## Searching crystals with the antifluorite structure for a wanted minimum optical phonon frequency

Which of 13 crystals with the antifluorite structure has a minimum optical phonon frequency of 235 cm⁻¹, within 5 cm⁻¹? To find out, we run PBE calculations in GPAW 26.7.0, one candidate per run.

Already known for each candidate is its mean atomic mass, shown below.

\begin{tabular}{lr}
\hline
candidate & mean atomic mass (u) \\
\hline
Ru2P & 78 \\
Mg2Pb & 85 \\
Al2Pd & 53 \\
Mg2Pt & 81 \\
Mg2Sn & 56 \\
Fe2Ni & 57 \\
Ti2Co & 52 \\
V2Co & 54 \\
Mg2Ge & 40 \\
Hf2Pd & 154 \\
Be2Sn & 46 \\
Hg2Pt & 199 \\
Mg2Si & 26 \\
\hline
\end{tabular}

Going by earlier results for crystals with the antifluorite structure, those whose mean atomic mass is higher mostly have a minimum optical phonon frequency that is lower. That steers the next pick. Starting with Mg2Pt, we get a minimum optical phonon frequency of 192 cm⁻¹. Below the target. Next is Be2Sn, whose mean atomic mass is lower at 46 u, giving 274 cm⁻¹. Taking a straight line through the last two results, the target lands at a mean atomic mass near 63 u, so we try Fe2Ni, at 57 u, and get 189 cm⁻¹. Drawing a straight line through these two points, the target falls near a mean atomic mass of 51 u. Closest among the remaining crystals is Ti2Co (52 u), which gives 235 cm⁻¹. So the search is over, since this crystal is the one being looked for.